At what biaxial strain in the (0001) plane does Ta3Nb2C5 (R-3m) get a volume per atom of 11.255 Å³, within 0.010 Å³? Calculations with PBE in SIESTA 5.4.2 answer that. Settings other than -1, -0.5, 0, +0.5 and +1 % could not be run, so only those values are covered.

A first run at +0.5 % yields 11.328 Å³. So far the result is too high, and stretching a crystal usually gives it more volume. That points to -0.5 %, and running it gave 11.181 Å³. The last two results, joined by a straight line, hit the target at roughly 0.00 %. So next is 0 %, giving 11.254 Å³. With that, the target is met within tolerance and no further runs are needed.